Which of these 8 crystals of space group Pmmm that contain phosphorus has a maximum zone-centre phonon frequency without LO shift of 409.29 cm⁻¹, within 6.00 cm⁻¹? We calculate the maximum zone-centre phonon frequency without LO shift for one candidate at a time, using PET-MAD-S 1.6 in UPET. Before we start, the table shows the known mean atomic mass of every candidate.

| candidate | mean atomic mass (u) |
|---|---|
| Y2PICl2 | 67.8 |
| CaZn2BiP | 82.2 |
| CaLiAlP2 | 27.2 |
| CsKCa2P2 | 52.4 |
| In3AuP4 | 83.2 |
| Y2PCl2F | 49.8 |
| LiLaPbP2 | 83.0 |
| CaZn2SbP | 64.7 |

For crystals of space group Pmmm that contain phosphorus, a higher mean atomic mass mostly goes with a lower maximum zone-centre phonon frequency without LO shift, as earlier results show. That helps us decide which candidate to try.

First we calculate CaZn2BiP and get a maximum zone-centre phonon frequency without LO shift of 291.19 cm⁻¹.

We are below the target, which points to a lower mean atomic mass. The next candidate is Y2PCl2F, with a mean atomic mass of 49.8 u, and it gives 407.23 cm⁻¹.

That is the crystal we wanted. The search ends here.